## Screening of crystals that contain indium for a chosen Fermi velocity

Calculations with TPSS (VASP 6.6.1) were run on one candidate after the other to find which of 9 crystals that contain indium has a Fermi velocity of 2.71 ×10⁵ m/s, with a tolerance of 0.30 ×10⁵ m/s. For every crystal, the structure entering these calculations had first been relaxed with r2SCAN. The mean atomic mass is already known for every candidate and is listed below.

```
candidate	structure	mean atomic mass (u)
TiIn2Ag	P3m1	96
AlInBi2	Amm2	140
LaInN2	P4/mmm	70
La2InSi	Amm2	105
InAg2Au	P4/mmm	132
AlInAs2	P-6m2	73
InAs	rock salt	95
InAuPd2	P4/mmm	131
In3Ag	Cmmm	113
```

Among crystals that contain indium, a higher mean atomic mass has mostly gone with a higher Fermi velocity in earlier results, and the choice of candidates follows this trend.

First in line is In3Ag, yielding 11.35 ×10⁵ m/s.

Too high. A crystal with a lower mean atomic mass is chosen, LaInN2 (70 u), and gives 2.84 ×10⁵ m/s.

This matches 2.71 ×10⁵ m/s within the tolerance, and the search ends with this crystal.